Selecting one of the crystals of space group P4/mmm that contain gold by its elastic constant C12

The problem is to find which of 12 crystals of space group P4/mmm that contain gold has an elastic constant C12 of 48.01 GPa, within 6.00 GPa. The elastic constant C12 is calculated with PBE in VASP, for one candidate at a time. Earlier work has established the mean nearest-neighbour distance of all candidates. The values are as follows.

```
candidate  mean nearest-neighbour distance (Å)
La2ZnAu                                   3.27
AuPt                                      2.84
CuAu                                      2.74
KNaAu2                                    3.16
CsKAu2                                    3.54
NiAu                                      2.66
CsNaAu2                                   3.20
In3Au                                     3.09
NiAu2Pd                                   2.71
AgAuO                                     2.27
AuPd                                      2.86
CsRbAu2                                   3.68
```

Earlier results for crystals of space group P4/mmm that contain gold show that those with a larger mean nearest-neighbour distance mostly have a lower elastic constant C12. This guides the choice of the next candidate. For NiAu2Pd, the first candidate, the elastic constant C12 is found to be 144.47 GPa. Since the value is too high, the next candidate should have a larger mean nearest-neighbour distance. We choose La2ZnAu (3.27 Å), which gives 47.72 GPa. The result matches the target of 48.01 GPa within the tolerance, so this is the crystal we were looking for.